Which of 12 crystals of three elements has a formation energy of -3.00 eV/atom, within 0.10 eV/atom? We calculate the formation energy for one candidate at a time, with PBEsol in the unnamed plane-wave code.

Here is the mean nearest-neighbour distance of each candidate, as found in earlier calculations.

```
candidate,structure,mean nearest-neighbour distance (Å)
Ga2SiS,I-42d,2.388
AuBS2,I-42d,2.075
ScIn3N4,P-43m,2.116
Al2In3N5,I-4m2,2.033
Zn3CdO4,P4/mmm,2.089
CdPb3Te4,R-3m,3.141
ZnHgSe2,Cm,2.497
Mn5Fe3Pt8,Amm2,2.665
ZrSiO4,F-43m,1.680
TiAl2O5,Cmcm,1.853
Ti3P2N2,P2_1/m,2.030
Au3Pd5Sn8,Pm,2.729
```

Among crystals of three elements, a larger mean nearest-neighbour distance mostly goes with a higher formation energy, according to earlier results. This helps us choose.

Starting with Mn5Fe3Pt8, we get a formation energy of -0.20 eV/atom.

Too high. We pick a crystal with a smaller mean nearest-neighbour distance, ZrSiO4 (1.680 Å), and get -3.03 eV/atom.

That is close enough to the target of -3.00 eV/atom, so this crystal is the answer.